Setting the volume per atom of SiSn (P-6m2) by varying the biaxial strain in the (0001) plane

The task is to find the biaxial strain in the (0001) plane at which SiSn (P-6m2) has a volume per atom of 25.51 Å³, to within 0.05 Å³. Each run uses LDA in GPAW 26.7.0. Runs can only be done at -2.4, -1.6, -0.8 and 0 %. Nothing in between is available.

A first run at -0.8 % gives a value of 25.82 Å³. We know that stretching a crystal usually gives it more volume. With the value so far too high, the next setting to try is -2.4 %. It gives 25.17 Å³. The linear estimate from the last two runs puts the target near -1.56 %. We run at -1.6 %, the closest setting, and obtain 25.48 Å³. The target of 25.51 Å³ is met within the tolerance, and the search finishes after three runs.